For Zr2Al3Ga3 (I-4m2), which biaxial strain in the (001) plane gives a volume per atom of 17.08 Å³, within 0.04 Å³? I find out by running PET-OMAD-S calculations in UPET 0.3.1. I can only run the calculations at -1.6, -0.8, 0, +0.8 and +1.6 %, so the answer must be picked from these settings.

Starting at +0.8 %, I obtain 16.91 Å³. With the value too low, I look at what we know: stretching a crystal usually gives it more volume. This points me to +1.6 %, and that run gives 17.08 Å³. The result lies within the tolerance, so I am done after two runs.